Finding the share of La replaced by Bi that gives LaInO3 (Pnma) the wanted volume per atom

I ran LDA in CP2K 2026.2 to find the share of La replaced by Bi at which LaInO3 (Pnma) reaches a volume per atom of 13.71 Å³. The tolerance was 0.01 Å³. The runs are limited to 0, 25, 50, 75 and 100 %.

At 0 %, the first result is 13.75 Å³.

Since the first run already used a setting at the end of the range, there was nowhere to go but back. Its value had been too high. I moved to 50 %. That run gives 13.63 Å³.

From the last two runs, a linear estimate gives about 17 %. The closest available choice is 25 %. The result there is 13.71 Å³.

That is close enough to the target of 13.71 Å³, and I stopped there.